We want to find the biaxial strain in the (010) plane at which CdHg2Te3 (Imm2) has a volume per atom of 33.56 Å³, allowing 0.07 Å³ either way. Each run is a calculation with Stillinger-Weber in LAMMPS 22 Jul 2025. Runs are available at -3, -2, -1 and 0 % and at no other settings.

Our starting point is −2 %, which gives 33.08 Å³. The value so far is too low. We know that stretching a crystal usually gives it more volume, so the next setting to try is −1 %. It gives 33.43 Å³.

The last step went the right way but not far enough, so we go further, to 0 %. This gives 33.79 Å³. No setting reaches the target within the tolerance. The target of 33.56 Å³ lies between the results for the neighbouring settings −1 % and 0 %, but neither result is close enough. The closest is −1 %, with 33.43 Å³. A straight line between the two results reaches the target at about −0.6 %.